Which of the 12 crystals that contain calcium reaches a band gap of 3.233 eV, within 0.100 eV? The candidates are calculated in turn with vdW-DF-C09, using SIESTA 5.4.2. Values of the formation energy from earlier calculations are available for all candidates and are listed below.

```
candidate      structure  formation energy (eV/atom)
Ca3SbAs            Pm-3m                       −0.99
SrCaTiSnO6          Pmmm                       −2.94
Sr3CaZn2W2O12         P1                       −2.90
SrCaGe              Pnma                       −0.77
Ca4ZnCdN4           Cmmm                       −1.00
Sr4Ca4Ge3Sn           Pm                       −0.77
Sr4Ca4GeSn3           Pm                       −0.80
Ca3PbSe4           Pm-3m                       −1.81
Ca2TiSnO6          Fm-3m                       −2.85
Ca3NbVO8              Cm                       −3.12
CaSnF6             Fm-3m                       −3.18
CaHfPt2             Amm2                       −0.91
```

For crystals that contain calcium, earlier results indicate that a higher formation energy mostly goes with a smaller band gap, and the choice of candidates is guided by this. The first candidate is Ca3SbAs, and its band gap comes out as 0.473 eV. This is too low, so a crystal with a lower formation energy is chosen next: Ca2TiSnO6, with a formation energy of −2.85 eV/atom. It gives 3.241 eV. With this value the target of 3.233 eV is met within the tolerance, and this crystal is taken as the one sought.